Here the goal is a lattice parameter c of 8.320 Å for TiAl3 (I4/mmm), to within 0.007 Å, by adjusting the pressure. I did the calculations with LDA in CP2K. For this I'm restricted to runs at 0, 1.5, 3 and 6 GPa.

I started at 0 GPa and got 8.458 Å.

The current value is too high. I went to 1.5 GPa because pressure usually shortens the lattice parameters, and that run returned 8.421 Å.

Fitting a straight line to the last two points puts the target near 5.6 GPa, so I ran the closest available setting, 6 GPa, and got 8.320 Å.

That meets the target within the tolerance, after three runs.

I've put every run from above into the table below, in chronological order.

| pressure (GPa) | c (Å) |
|---|---|
| 0 | 8.458 |
| 1.5 | 8.421 |
| 6 | 8.320 |